The task in this exercise is to find the strain along [1-100] under uniaxial stress that brings the density of WS2 (P6_3/mmc) to 7.895 g/cm³, to within 0.010 g/cm³, using LDA as implemented in SIESTA. Calculations are available only at the following settings: 0, +1.5, +3 and +4.5 %.

The first run, at 0 %, gives 8.129 g/cm³.

So far the result is too high. We know that stretching a crystal usually lowers its density. Following that, the next run uses +3 % and yields 7.971 g/cm³.

Next, a straight line through the two latest points suggests about +4.4 %. The nearest available choice, +4.5 %, yields 7.898 g/cm³.

With this result inside the tolerance, the search ends after three runs.